Among 11 crystals that contain tin, we look for one with a volume per atom of 12.06 Å³ within 0.90 Å³, calculating the volume per atom with PBE in CP2K 2026.2 for one candidate at a time. For all candidates, the mean atomic mass is known in advance, as the following table shows.

<table>
<tr><th>candidate</th><th>structure</th><th>mean atomic mass (u)</th></tr>
<tr><td>GeSnSb4S8</td><td>Cm</td><td>66.8</td></tr>
<tr><td>Si3Ge2Sn2C3</td><td>R3m</td><td>50.3</td></tr>
<tr><td>ZnAl2SnN4</td><td>Pm</td><td>36.8</td></tr>
<tr><td>HfSiSn2O8</td><td>C2</td><td>47.7</td></tr>
<tr><td>SnPbBiSb</td><td>R3m</td><td>164.2</td></tr>
<tr><td>Ni3Sn2Bi2</td><td>Cm</td><td>118.8</td></tr>
<tr><td>TiSnO4</td><td>P-3m1</td><td>38.4</td></tr>
<tr><td>SnPS3</td><td>P2_1/c</td><td>49.2</td></tr>
<tr><td>Ge3Sn2Pb3</td><td>P3m1</td><td>134.6</td></tr>
<tr><td>SiGeSn2O8</td><td>Cmmm</td><td>38.8</td></tr>
<tr><td>Y2GaSn2Bi</td><td>Amm2</td><td>115.7</td></tr>
</table>

Earlier results for crystals that contain tin show that those with a higher mean atomic mass mostly have a larger volume per atom. This guides the choice of candidates.

For the first candidate, Si3Ge2Sn2C3, the calculation yields 16.85 Å³.

We continue with ZnAl2SnN4, whose mean atomic mass is lower at 36.8 u, because the last result is too high. This yields 12.34 Å³.

This crystal meets the target of 12.06 Å³, and the search stops.